# Which pressure gives BaSrHfTiO6 (F-43m) the wanted minimum direct gap

Using Quantum ESPRESSO with PBEsol, we vary the pressure for BaSrHfTiO6 (F-43m) until its minimum direct gap comes to 2.51 eV, within 0.01 eV. We can run the calculation at 0, 5, 10, 15 and 20 GPa, but not at any other setting.

The search begins at 5 GPa, which gives 2.58 eV. The first value is too high, and one point gives no direction. The run at 15 GPa returns 2.69 eV.

A straight line through the last two runs reaches the target at about −1.4 GPa. The nearest available setting is 0 GPa, which gives 2.51 eV. The result is close enough to 2.51 eV, and no further runs are needed.